## Searching films that contain tin for a target surface energy

We look for a surface energy of 0.89 J/m², within 0.03 J/m², among 8 films that contain tin. One crystal is calculated at a time. The method is r2SCAN+SOC, and the program is the unnamed code.

The table below lists the mean nearest-neighbour distance of each candidate. These values come from earlier calculations.

| candidate | crystal structure | film | mean nearest-neighbour distance (Å) |
|---|---|---|---|
| Mg2PtSn(11-20) | P6_3/mmc | 11.5 Å | 2.68 |
| CuAuSn(100) | I4/mmm | 4.1 Å | 2.59 |
| RuSn2(100) | I4/mcm | 12.7 Å | 2.69 |
| CaRu4Sn6(001) | I-42m | 9.8 Å | 2.67 |
| Cu2SnTe3(010) | Imm2 | 19.3 Å | 2.59 |
| Cu3Sn(001) | Pmmn | 4.8 Å | 2.55 |
| TaSn2(101) | I4/mcm | 8.6 Å | 2.78 |
| Ti3Sn(10-11) | P6_3/mmc | 6.9 Å | 2.71 |

For films that contain tin, earlier data link mean nearest-neighbour distance and surface energy. A larger mean nearest-neighbour distance mostly comes with a higher surface energy. The search follows this link. For TaSn2(101), the first candidate, the surface energy is 1.07 J/m². The result is above the target. The next candidate should have a smaller mean nearest-neighbour distance. That is Ti3Sn(10-11), at 2.71 Å, which gives 1.98 J/m². The result for Ti3Sn(10-11) moved away from the target, against the rule of thumb. So the mean nearest-neighbour distance is not all that counts. The search goes on. Since the value exceeds the target, we turn to a crystal with a smaller mean nearest-neighbour distance, Cu3Sn(001) (2.55 Å). Its result is 0.81 J/m². The value is too low. The next crystal, CuAuSn(100), has a larger mean nearest-neighbour distance of 2.59 Å. The result is 0.91 J/m². This crystal reaches 0.89 J/m² within the tolerance. The search stops here.